PBE calculations in ABINIT, one candidate at a time, are used to find which of 8 crystals that contain silicon has a band gap of 3.868 eV to within 0.200 eV.

The candidates and their formation energies, as found in earlier calculations, are as follows.

```json
[
  {"candidate": "ZrSi2GeSn2N8", "structure": "Pm", "formation energy (eV/atom)": -0.401},
  {"candidate": "SiGeO4", "structure": "Pmma", "formation energy (eV/atom)": -2.109},
  {"candidate": "LaRu2Si2", "structure": "I4/mmm", "formation energy (eV/atom)": -0.863},
  {"candidate": "MgSiN2", "structure": "Pna2_1", "formation energy (eV/atom)": -1.177},
  {"candidate": "TiVSi4", "structure": "F222", "formation energy (eV/atom)": -0.499},
  {"candidate": "NaInSi2O6", "structure": "C2/c", "formation energy (eV/atom)": -2.351},
  {"candidate": "Ti8Si5Ge3", "structure": "Pm", "formation energy (eV/atom)": -0.566},
  {"candidate": "NbAlSi2O8", "structure": "I-4m2", "formation energy (eV/atom)": -2.624}
]
```

In earlier results for crystals that contain silicon, formation energy and band gap mostly move in opposite directions: a higher formation energy goes with a smaller band gap. The next candidate is chosen on that basis.

ZrSi2GeSn2N8 is calculated first and gives 1.314 eV. To bring the value up, SiGeO4 is chosen for its lower formation energy (-2.109 eV/atom). Result: 3.800 eV. That is within the tolerance around the target of 3.868 eV, so this crystal is the answer. The search took two runs.